Finding a crystal with a target ionisation energy among single layers

Goal: find, among 12 single layers, one with an ionisation energy of 7.107 eV (±0.100 eV). Each candidate is calculated in turn with HSE06 in Quantum ESPRESSO. All structures had been relaxed with PBE before these runs.

Previous calculations provide the band gap for each candidate, listed below.

| candidate | band gap (eV) |
|---|---|
| Mg2Br3Cl | 5.949 |
| CdCl2 | 5.049 |
| CaMgCl4 | 6.878 |
| CdBr2 | 4.211 |
| MgCdCl4 | 5.382 |
| CdI2 | 3.461 |
| AlBN2 | 4.516 |
| MgZnCl4 | 5.886 |
| WMoO4 | 1.731 |
| B4P3N | 2.159 |
| CrI2Cl | 2.238 |
| CoCl2 | 3.688 |

Earlier results for single layers show that a larger band gap mostly goes with a higher ionisation energy, which guides the choice here.

Starting with CdBr2: 8.065 eV.

Above the target. A smaller band gap is tried with CrI2Cl (2.238 eV), which gives 7.059 eV.

This crystal fits, so the search stops.